**Pressure as a handle on the lattice parameter a of RuC3Br2O3 (C2/m)**

We look for the pressure at which RuC3Br2O3 (C2/m) has a lattice parameter a of 10.29 Å, within 0.06 Å, using HSE06+D3 in VASP. Runs are possible only at the following settings: 0, 2, 4 and 8 GPa.

The first run, at 0 GPa, gives 10.80 Å. Our value is too high. It is known that pressure usually shortens the lattice parameters. Following that, we try 2 GPa and obtain 10.29 Å. That is close enough to the target of 10.29 Å, and the search stops.